Which of 13 crystals of space group C2 has an effective hole mass of 0.57 mₑ, within 0.04 mₑ? To answer this, GLLB-SC calculations are run in GPAW 26.7.0 on one candidate after another. All structures entering these calculations had previously been relaxed with PBEsol.

Earlier calculations provide the band gap of each candidate, and the table below summarises them.

| candidate | band gap (eV) |
|---|---|
| Al6SbAs2P3 | 1.8 |
| Zn2BeHgTe4 | 1.7 |
| SiSnSe2S2 | 3.0 |
| Si3Ge5Sn2 | 0.9 |
| Cd4P6ICl | 2.0 |
| HfSnSe2S2 | 2.1 |
| CdHgSnSe2S2 | 1.8 |
| ZrSnSe2S2 | 2.0 |
| HfTiSe2S2 | 2.5 |
| ZnHgSnSe2S2 | 1.8 |
| BiSbS3 | 1.7 |
| Zn2Sn2AsP3 | 1.3 |
| TiSi2O6 | 6.9 |

Among crystals of space group C2, earlier results show that those with a larger band gap mostly also have a larger effective hole mass. This trend guided the choice of candidates.

The search begins with Al6SbAs2P3, for which the calculation gives 0.33 mₑ. Since the result lies below the target, the next candidate should have a larger band gap. This is HfSnSe2S2, with 2.1 eV, and its calculation gives 0.91 mₑ. With the result too high, Cd4P6ICl is chosen next for its smaller band gap of 2.0 eV. It gives 0.58 mₑ. The result agrees with the target of 0.57 mₑ within the tolerance, and the search among the crystals ends here.